Among 14 films with (010) faces that contain silicon, we look for a work function of 3.0 eV, within 0.1 eV, by computing one candidate at a time with PBE in VASP.

Earlier calculations provide the mean nearest-neighbour distance of each candidate, listed in the following table.

```json
[
  {"candidate": "BeAlNi3Si(010)", "crystal structure": "–", "film": "12 Å, Si at the surface", "mean nearest-neighbour distance (Å)": 2.335},
  {"candidate": "Ti2NiPtSi2(010)", "crystal structure": "Pmc2_1", "film": "14.5 Å", "mean nearest-neighbour distance (Å)": 2.432},
  {"candidate": "HfTiSi4(010)", "crystal structure": "Amm2", "film": "5.4 Å", "mean nearest-neighbour distance (Å)": 2.517},
  {"candidate": "La2CdSi(010)", "crystal structure": "Amm2", "film": "6.8 Å", "mean nearest-neighbour distance (Å)": 2.914},
  {"candidate": "WSiGe(010)", "crystal structure": "Cmcm", "film": "8.1 Å", "mean nearest-neighbour distance (Å)": 2.592},
  {"candidate": "Ti2SiGe(010)", "crystal structure": "C2/m", "film": "3.7 Å", "mean nearest-neighbour distance (Å)": 2.626},
  {"candidate": "RhSi(010)", "crystal structure": "P2_1/c", "film": "6.9 Å", "mean nearest-neighbour distance (Å)": 2.383},
  {"candidate": "Ni2PtIrSi4(010)", "crystal structure": "–", "film": "12 Å, Ir at the surface", "mean nearest-neighbour distance (Å)": 2.319},
  {"candidate": "SiC(010)", "crystal structure": "Cm", "film": "8.4 Å", "mean nearest-neighbour distance (Å)": 1.720},
  {"candidate": "ScCoSi(010)", "crystal structure": "Pnma", "film": "8.0 Å", "mean nearest-neighbour distance (Å)": 2.374},
  {"candidate": "PtIrSi2(010)", "crystal structure": "Pmc2_1", "film": "6.1 Å", "mean nearest-neighbour distance (Å)": 2.336},
  {"candidate": "TiPdSi2(010)", "crystal structure": "Pmc2_1", "film": "14.4 Å", "mean nearest-neighbour distance (Å)": 2.451},
  {"candidate": "TiSi(010)", "crystal structure": "–", "film": "8 Å, Ti at the surface", "mean nearest-neighbour distance (Å)": 2.633},
  {"candidate": "NiPdSiGe(010)", "crystal structure": "Pmn2_1", "film": "17.1 Å", "mean nearest-neighbour distance (Å)": 2.386}
]
```

The choice of candidates follows a trend seen in earlier results for films with (010) faces that contain silicon. In these, a larger mean nearest-neighbour distance usually comes with a smaller work function.

Our first calculation, for Ti2SiGe(010), gives 3.8 eV.

The result lies above the target, which points to La2CdSi(010) with its larger mean nearest-neighbour distance of 2.914 Å. It yields 3.0 eV.

This crystal fulfils the criterion, which concludes the search.